We look for a crystal with a formation energy of −0.4968 eV/atom within 0.0200 eV/atom among 9 crystals of space group Pn-3m. Each candidate gets its own MACE-MPA-0 calculation in MACE 0.3.16. Earlier calculations supply the volume per atom for all candidates. We list them in the table below.

```
candidate  volume per atom (Å³)
AlGa3Au2                  19.47
Cd3P2                     24.71
Zn3P2                     18.60
Mg3P2                     21.63
Cu2O                      13.18
Hg2O                      24.77
Ag2O                      18.82
Na2O                      21.12
Hg3P2                     25.62
```

We let earlier results guide the choice: for crystals of space group Pn-3m, the formation energy is mostly higher where the volume per atom is larger. A first calculation for Hg3P2 yields 0.4520 eV/atom. The result exceeds the target. Next comes Zn3P2, whose volume per atom is smaller at 18.60 Å³, and it yields −0.0058 eV/atom. We need a smaller volume per atom and take Cu2O, with 13.18 Å³. It returns −0.4886 eV/atom. With this the target −0.4968 eV/atom is reached, and this crystal is our answer. The search uses three runs.